Calculations with SIESTA 5.4.2 at the LDA level are applied to 16 crystals that contain phosphorus, one at a time, to find a crystal whose shear modulus is 94.3 GPa within 4.0 GPa. The volume per atom of each candidate is known from earlier calculations and is listed in the following table.

```
candidate  structure  volume per atom (Å³)
Zr2PC         P4/mmm                15.204
GaAlP2         P-4m2                20.035
MgAgP          P-62m                16.780
In4Sb3P        P-43m                31.461
Ba2TaPO6      P4/mmm                13.062
InP        NiAs type                20.552
Al2AsP           R3m                21.432
CsCd4P3         R-3m                24.061
Mg2HgAsP        P3m1                20.163
Na3P        P6_3/mmc                21.960
AlGaSbP         Pmm2                24.013
WPI            P-6m2                19.639
Zn2PI           P3m1                24.203
MgZnPI          P3m1                26.447
InP         wurtzite                25.110
NbP           I4_1md                15.371
```

Earlier results for crystals that contain phosphorus point to a common trend: where the volume per atom is larger, the shear modulus is mostly lower. This relation guided the choice of candidates.

The first calculation, for Na3P, returns 17.8 GPa.

As the result falls short of the target, the search turns to a crystal with a smaller volume per atom, namely Ba2TaPO6 (13.062 Å³), and obtains 95.1 GPa.

This crystal is therefore the one that was sought, and the search ended there.